**A target density of states near the Fermi level among crystals of space group P4/mmm that contain oxygen**

Let's search 8 crystals of space group P4/mmm that contain oxygen for one whose density of states near the Fermi level comes to 0.735 states/eV per atom, within 0.040 states/eV per atom, calculating one candidate at a time with BEEF-vdW in VASP 6.6.1.

From earlier calculations we already know the mean nearest-neighbour distance of each candidate:

```
candidate	mean nearest-neighbour distance (Å)
BaNaTa2O6	2.198
BaNaZr2O6	2.277
BaAl2SnO6	2.039
BaNaTi2O6	2.152
BaNaNb2O6	2.198
Zr2Hf2O	2.448
Lu2Y2O	2.620
Y2Sc2O	2.530
```

Going by earlier results for crystals of space group P4/mmm that contain oxygen, those whose mean nearest-neighbour distance is larger mostly have a density of states near the Fermi level that is higher. That steers the next pick.

First up is BaNaZr2O6, at 0.600 states/eV per atom. The result lies below the target. The next candidate therefore has a larger mean nearest-neighbour distance, namely Zr2Hf2O at 2.448 Å, and gives 0.724 states/eV per atom. Here we have it: this crystal is the one we wanted.